Selecting among crystals that contain tantalum by formation energy

Target: a formation energy of −0.366 eV/atom, within 0.050 eV/atom, among 12 crystals that contain tantalum. Each candidate is calculated with PBEsol in GPAW, one after the other. The following table lists the mean nearest-neighbour distance for each candidate, taken from earlier calculations.

```
candidate          mean nearest-neighbour distance (Å)
HfTi2TaO8 (Cmmm)                                  1.99
Zr2HfTaSi4 (Pmmm)                                 2.67
Ta3Ge (Pm-3n)                                     2.64
ZrTa2C3 (P-3m1)                                   2.24
TiTaC2 (Pmm2)                                     2.22
TaN (zinc blende)                                 2.04
Ta2WC3 (Cmcm)                                     2.20
TiTaSi2 (Pmm2)                                    2.59
TaW3Si5 (Cm)                                      2.54
TaW (CsCl type)                                   2.78
Ti4Ta4CN7 (Amm2)                                  2.12
TaV (Cmmm)                                        2.68
```

Among crystals that contain tantalum, a larger mean nearest-neighbour distance mostly goes with a higher formation energy, according to earlier results. This guides the choice of candidates. For TiTaC2, the first candidate, the result is −0.197 eV/atom. With the value too high, Ta2WC3 follows, with a smaller mean nearest-neighbour distance of 2.20 Å. It yields −0.384 eV/atom. With this value inside the tolerance, the crystal is the one sought, and the workflow finishes after two runs.